In this protocol the biaxial strain in the (0001) plane is varied until the volume per atom of Cd2HgSeS2 (P3m1), calculated with PBEsol in GPAW, matches 25.809 Å³ within 0.030 Å³. Runs are available at -2.4, -1.6, -0.8 and 0 % and at no other setting.

At 0 %, the starting point of the search, the result is 26.039 Å³. As the current result is too high and stretching a crystal usually gives it more volume, the search continues on the side this indicates, with −1.6 %. That run gives 25.585 Å³. A linear estimate based on the two latest runs puts the target near −0.81 %. Running at −0.8 %, the nearest available setting, we obtain 25.813 Å³. The target of 25.809 Å³ is thus met within the tolerance, which concludes the search.

The complete sequence of runs, from the first to the last, is given in the following table.

<table>
<tr><th>strain (%)</th><th>volume per atom (Å³)</th></tr>
<tr><td>0</td><td>26.039</td></tr>
<tr><td>−1.6</td><td>25.585</td></tr>
<tr><td>−0.8</td><td>25.813</td></tr>
</table>